Target: an ionisation energy of 5.321 eV, within 0.040 eV, among 10 films that contain arsenic. Each candidate is calculated separately with rev-vdW-DF2 in CP2K. Before these calculations, the structures had been relaxed with PBE. The table lists the band gap of each candidate, known from previous calculations.

```
candidate	crystal structure	film	band gap (eV)
Ga4InAs2P3(11-20)	R3m	8.0 Å	1.194
Ga5AsP4(010)	Cm	7.9 Å	1.208
Al2In3Sb3As2(100)	Imm2	4.4 Å	0.984
Na3AsS4(001)	P-42_1c	18.0 Å	1.555
Al2Ga2Sb3As(11-20)	R3m	10.8 Å	0.623
Al2GaSbAs2(11-20)	P3m1	8.4 Å	0.965
AlInAsP(11-20)	P3m1	4.1 Å	1.858
AlIn2AsP2(010)	Imm2	12.4 Å	1.124
In5As3P2(11-20)	R3m	4.3 Å	1.606
CaGa2As2(11-20)	R-3m	4.0 Å	0.975
```

Earlier results for films that contain arsenic show that those with a larger band gap mostly have a higher ionisation energy as well. That guides which candidate to try.

Candidate 1 is Al2In3Sb3As2(100), with an ionisation energy of 4.920 eV.

That's too low, so next is a crystal with a larger band gap: Ga5AsP4(010), at 1.208 eV. It gives 5.320 eV.

This crystal fits the target of 5.321 eV. The search ends here.